Density of BaSrTi2O6 (Fm-3m) as a function of biaxial strain in the (001) plane

For BaSrTi2O6 (Fm-3m), the density should be 5.336 g/cm³, within 0.020 g/cm³. Which biaxial strain in the (001) plane gives this? PBE calculations in VASP 6.6.1 are used to find out. We can run the calculation at 0, +1.5, +3 and +4.5 % only.

The first run is at 0 %. It gives 5.449 g/cm³. The result is too high. Recall that stretching a crystal usually lowers its density. We therefore try +3 % and get 5.233 g/cm³. From the last two runs, a straight line puts the target at about +1.6 %. The nearest setting is +1.5 %. There we get 5.341 g/cm³. That is close enough. The search took three runs.

Here are all the runs, in the order in which they were made.

| strain (%) | density (g/cm³) |
|---|---|
| 0 | 5.449 |
| 3 | 5.233 |
| 1.5 | 5.341 |